At what share of Mo replaced by W does the shear modulus of ZrMo2N3 (Cmc2_1) reach 168.3 GPa, within 1.0 GPa? Calculations with PET-MAD-S 1.6 in UPET answer this question. The available runs are limited to 25, 50, 75 and 100 %.

Starting at 50 %, we obtain 149.3 GPa. The value falls short of the target. To learn the direction, we try 100 %, which gives 168.1 GPa. The result falls within the tolerance around the target. The search is complete after two runs.